We looked for the biaxial strain in the (0001) plane that brings the in-plane stress of HfNb3WC5 (R3m) to 2.8 GPa (tolerance 0.5 GPa), calculating with MACE-MPA-0 in MACE. The settings open to us are limited to -1, -0.5, +0.5 and +1 %.

We started at +1 %, which gives 5.0 GPa. So far the result is too high, and more stretching needs more tensile stress. That points to -0.5 %, which gives -2.6 GPa. Drawing a straight line through the last two results suggests about +0.57 %. The nearest setting we can use is +0.5 %, giving 2.5 GPa. That meets the tolerance, and the search finishes after three runs.